## Locating a target strain normal to the plane for MgZnO2 (P3m1) by varying the biaxial strain in the (0001) plane

At what biaxial strain in the (0001) plane does the strain normal to the plane of MgZnO2 (P3m1) come to 1.6 %, within a tolerance of 0.3 %? This is settled by calculations at the rigid-ion Morse level in LAMMPS. Calculations are, however, available only at -2, -1, +1 and +2 %, so the answer must be drawn from these settings alone.

The first run, at -2 %, gives 2.7 %.

Because a crystal that is stretched in a plane usually gets thinner across it, a value that is too high indicates which side of the range to explore. The next run, at +1 %, yields -1.6 %.

A linear estimate from the last two points places the target near -1.2 %, so the next run is at -1 %, the closest setting available. It gives 1.4 %.

This agrees with the target of 1.6 % to within the tolerance, and the search ends after three runs.